## Selecting from crystals that contain phosphorus by density

Calculations with HSE06 in VASP 6.6.1, done for one candidate at a time, are used to find which of 14 crystals that contain phosphorus has a density of 2.732 g/cm³, within 0.100 g/cm³.

The following table lists the known mean atomic mass of every candidate.

| candidate | structure | mean atomic mass (u) |
|---|---|---|
| CsNa2P | Heusler | 52.47 |
| Na3P | ReO3 type | 24.99 |
| CaPbP2 | I-42d | 77.31 |
| Cd4SiGe3As4P4 | P1 | 69.95 |
| TiP | rock salt | 39.42 |
| ZnGeP2 | I-42d | 49.99 |
| Al5Ga3P4N4 | P1 | 32.75 |
| Ba4BiPO | I4mm | 115.04 |
| Mg3PN | Pm-3m | 23.58 |
| GaInAsP | Ima2 | 72.61 |
| NbRuP | half-Heusler | 74.98 |
| SrMg2P2 | P-3m1 | 39.64 |
| Al3BP4 | Amm2 | 26.96 |
| ZnAlPSe | R3m | 50.58 |

Guiding the choice is a trend seen in earlier results for crystals that contain phosphorus: a higher mean atomic mass mostly goes with a higher density.

For NbRuP, the first candidate, the result is 7.729 g/cm³. For Mg3PN, chosen for its lower mean atomic mass of 23.58 u after a result that was too high, the calculation gives 2.749 g/cm³. Since the result falls within the tolerance of the target, this crystal is the answer and the search ends.